Finding the share of Al replaced by Y that gives Al2O3 (R-3c) a wanted mean nearest-neighbour distance

The task: find the share of Al replaced by Y at which Al2O3 (R-3c) has a mean nearest-neighbour distance of 1.95 Å, to within 0.02 Å. Each run is an SOGGA calculation in VASP. Keep in mind that runs can be done at 0, 25, 50, 75 and 100 % and nowhere in between.

Start with 25 %: the result is 1.90 Å.

This is below the target, but one point does not give a direction. A second run at 50 % gives 1.95 Å. That is close enough to 1.95 Å, so we stop.